So we have 11 films that contain silicon to pick from. Target density of states near the Fermi level: 0.321 states/eV per atom, tolerance 0.020 states/eV per atom. Calculations are PBE in the unnamed code, one crystal at a time. Each candidate has a known mean nearest-neighbour distance from earlier calculations. They are listed below.

| candidate | crystal structure | film | mean nearest-neighbour distance (Å) |
|---|---|---|---|
| Si2Ge3Sn2C(010) | Cm | 9.7 Å | 2.2531 |
| Zr2TiTaSi4(100) | – | 8 Å, Ta at the surface | 2.5136 |
| Si3GeC2(100) | I-4m2 | 9.8 Å | 1.9656 |
| Si3Ge4Sn2C(010) | Imm2 | 7.9 Å | 2.3433 |
| TiVSi2Ge2(110) | F222 | 4.2 Å | 2.5285 |
| NiSi(001) | P2_13 | 9.0 Å | 2.3320 |
| ScZrHf2Si4(100) | – | 11 Å, Sc at the surface | 2.6076 |
| HfTiSi4(110) | F222 | 8.5 Å | 2.5395 |
| HfTiSi2(110) | Pmc2_1 | 9.0 Å | 2.5055 |
| MoSiGe(100) | Pmn2_1 | 5.1 Å | 2.5226 |
| Si4Ge2SnC3(11-20) | R3m | 5.3 Å | 2.0246 |

For films that contain silicon, a larger mean nearest-neighbour distance mostly goes with a higher density of states near the Fermi level. That is what earlier results show. So it guides our choice.

Let's begin with ScZrHf2Si4(100). We get 0.462 states/eV per atom. Too high. So next we want a smaller mean nearest-neighbour distance. That's HfTiSi2(110), at 2.5055 Å. It gives 0.753 states/eV per atom. The result for HfTiSi2(110) moved away from the target. That goes against the rule of thumb. So the mean nearest-neighbour distance isn't all that counts. We keep going. Since the result is above the target, we pick Si4Ge2SnC3(11-20) with its smaller mean nearest-neighbour distance of 2.0246 Å. That gives 0.226 states/eV per atom. Too low. So next we want a larger mean nearest-neighbour distance. That's Si2Ge3Sn2C(010), at 2.2531 Å. It gives 0.326 states/eV per atom. Good. This is the crystal we wanted.